Finding the right biaxial strain in the (111) plane for a chosen mean nearest-neighbour distance in BaTaO3 (cubic perovskite)

For BaTaO3 (cubic perovskite), the aim is a mean nearest-neighbour distance of 2.190 Å, within 0.002 Å. The question is what biaxial strain in the (111) plane gets there, and r2SCAN+rVV10 calculations in VASP 6.6.1 answer it. Not every setting is open to calculation. Runs can be carried out at -2, -1, 0, +1 and +2 % only.

The search opens at +1 %, with a result of 2.216 Å.

It is well established that stretching a crystal usually moves its atoms apart. Given that the current value is too high, 0 % is the natural next choice, and it yields 2.212 Å.

That was a move in the right direction, only too short. A run further on, at −2 %, yields 2.190 Å.

That is within the tolerance, so the search ends after three runs.